Among 13 crystals of two elements, the aim is to find one with a volume per atom of 13.29 Å³, within 0.80 Å³. The volume per atom is calculated with PBE in VASP, one candidate at a time.

The mean atomic mass is already known for every candidate. The table below lists it.

| candidate | mean atomic mass (u) |
|---|---|
| Cd3O (R-3m) | 88.3 |
| AlNi (R-3m) | 42.8 |
| ZrSi2 (rutile) | 49.1 |
| Si2Se (cubic Laves) | 45.0 |
| Pb4F (P4/mmm) | 169.6 |
| BP (Pm-3n) | 20.9 |
| LiH5 (Cmmm) | 2.0 |
| NbCd3 (Cu3Au type) | 107.5 |
| Co2Te (antifluorite) | 81.8 |
| PbSe (R3m) | 143.1 |
| Ga3H (Fm-3m) | 52.5 |
| Rh2O (antifluorite) | 73.9 |
| Be6S (R-3) | 12.3 |

Earlier results for crystals of two elements show that a higher mean atomic mass mostly goes with a larger volume per atom. This trend guides the choice of candidates. For the first candidate, Cd3O, the volume per atom is 19.67 Å³. The result is above the target. Moving to a lower mean atomic mass leads to AlNi, whose mean atomic mass is 42.8 u. The calculation gives 12.61 Å³. This is the crystal that was looked for. No further candidate needs to be examined.